A screen of crystals of space group Cmmm for a chosen maximum zone-centre phonon frequency without LO shift

Which of 12 crystals of space group Cmmm has a maximum zone-centre phonon frequency without LO shift of 709.3 cm⁻¹, within 10.0 cm⁻¹? We calculate the maximum zone-centre phonon frequency without LO shift one candidate at a time with PET-OMat-S in UPET 0.3.1.

Earlier work has given us the mean nearest-neighbour distance for all candidates, shown in the following table.

```
candidate	mean nearest-neighbour distance (Å)
Ti3Nb2WN6	2.1356
TiNbS4	2.4069
MnSnO4	1.9571
AlIn3Ni2	2.5663
HfTi2CrN4	2.1257
TaRuO4	2.0133
Cu2PbO3	2.0393
TiMnO4	1.9320
TiNi2IrSi8	2.3823
TiNbO4	2.0037
BiSbO4	2.0742
MoSnS4	2.4514
```

Earlier results for crystals of space group Cmmm show that those with a larger mean nearest-neighbour distance mostly have a lower maximum zone-centre phonon frequency without LO shift. We use this to guide the choice.

For TiNbO4, the first candidate, we obtain 635.4 cm⁻¹. That is too low, so the next candidate should have a smaller mean nearest-neighbour distance: TiMnO4, with 1.9320 Å. It gives 740.4 cm⁻¹. A linear estimate from the last two results points to a mean nearest-neighbour distance near 1.9532 Å. Among those left, MnSnO4 is closest with 1.9571 Å, and its result is 710.5 cm⁻¹. That matches the target of 709.3 cm⁻¹, so this is the crystal we were looking for, found after three runs.